### ZrMoN2 (P-3m1): setting the Fermi velocity by biaxial strain in the (0001) plane

This entry tracks a search over biaxial strain in the (0001) plane for ZrMoN2 (P-3m1). The target is a Fermi velocity of 3.729 ×10⁵ m/s within 0.020 ×10⁵ m/s, and each run uses PBE in VASP. Only -4.5, -3, -1.5 and 0 % are available as settings for the runs.

Starting point -4.5 % yields 3.869 ×10⁵ m/s. With the starting run at the edge of the range and its value too high, all remaining candidates lie on one side. Result for -1.5 %: 3.601 ×10⁵ m/s.

Fitting a straight line to the last pair of runs points to about -2.9 %. At -3 %, the nearest setting on offer, the result is 3.729 ×10⁵ m/s. Close enough to 3.729 ×10⁵ m/s. Done after three runs.